Using PET-OMAD-S in UPET, we searched for the strain along [100] under uniaxial stress at which the volume per atom of Si7Ge3 (Cm) came to 20.85 Å³, within 0.02 Å³. The only settings at which runs could be carried out were -1.2, 0, +1.2 and +2.4 %.

The first run, at 0 %, gave 20.73 Å³. At this point the value was too low. From physics, stretching a crystal usually gives it more volume. Following this, +2.4 % was run next and gave 20.99 Å³. The last two runs, joined by a straight line, pointed to about +1.1 %. Since the nearest available setting was +1.2 %, the run was made there. It gave 20.86 Å³. This result was close enough to the target of 20.85 Å³, and the search was stopped after three runs.